## Elastic constant C11 among crystals that contain cadmium

Task: among 17 crystals that contain cadmium, find one with an elastic constant C11 of 162.79 GPa, within 6.00 GPa. Each candidate is calculated in turn with MACE-MPA-0 in MACE. Earlier calculations give the formation energy of each candidate. The table lists them.

```
candidate            formation energy (eV/atom)
Cd2AgAuSb2 (R3m)                          −0.06
NaCd3 (Fm-3m)                             −0.09
Cd2As2O7 (Fd-3m)                          −1.29
ZnCdHgTe3 (P3m1)                          −0.37
MgZnCd2Se2S2 (P3m1)                       −0.83
Zn5CdO6 (P3m1)                            −1.48
Be2CdHgS4 (P3m1)                          −0.57
Cd7Si (P4/mmm)                             0.14
Cd5Te4Se (I-4m2)                          −0.51
CdHg4S5 (I-4m2)                           −0.24
TiCdAg2O4 (P-3m1)                         −1.30
CdSnPb4Te6 (P-3m1)                        −0.39
Sc2CdSnO6 (P-6m2)                         −2.33
MgIn4CdO8 (F-43m)                         −1.81
GaCdAgPt (F-43m)                          −0.12
CdHg4TeS4 (R3m)                           −0.22
InCdSbS (R3m)                             −0.34
```

The rule for crystals that contain cadmium is simple. A higher formation energy mostly comes with a lower elastic constant C11. So formation energy guides the search.

First candidate: TiCdAg2O4. Result: 130.88 GPa.

The result is below the target. We pick a crystal with a lower formation energy. This is Zn5CdO6, at −1.48 eV/atom. It gives 162.65 GPa.

The result meets 162.79 GPa. This is the crystal we sought, found after two runs.